**How we set the lattice parameter c of Bi2Te3 (R3m) by changing the share of Te replaced by Se**

The question was at which share of Te replaced by Se the lattice parameter c of Bi2Te3 (R3m) would reach 10.2940 Å, within 0.0400 Å, and we answered it with optB86b-vdW calculations in VASP. Only the settings 0, 33.3, 66.7, 83.3 and 100 % are admissible for the calculations.

The first run, at 100 %, gave 10.1344 Å.

That first run, at the outermost setting, gave a value that was too low. Nothing lay past it, so we went the other way to 66.7 %, and the result was 10.5123 Å.

A straight line through the last two runs reached the target at about 86 %. The nearest setting available was 83.3 %, and it gave 10.3123 Å.

That landed within the tolerance, which ended the search.

To keep track, we put all of those runs into one table, in the order we ran them.

| share replaced (%) | c (Å) |
|---|---|
| 100 | 10.1344 |
| 66.7 | 10.5123 |
| 83.3 | 10.3123 |